The following question is considered: at which biaxial strain in the (11-20) plane is a mean nearest-neighbour distance of 2.184 Å obtained for GeSn4C3 (P3m1), within 0.002 Å? It is answered by calculations with LDA in CP2K 2026.2. The settings open to calculation are restricted to -1.5, -0.75, 0, +0.75 and +1.5 %.

The first run, at -0.75 %, gives 2.194 Å. Because the current result is too high and stretching a crystal usually moves its atoms apart, the search proceeds to -1.5 %. The value found there is 2.185 Å. The tolerance is thereby met, and no further runs are needed.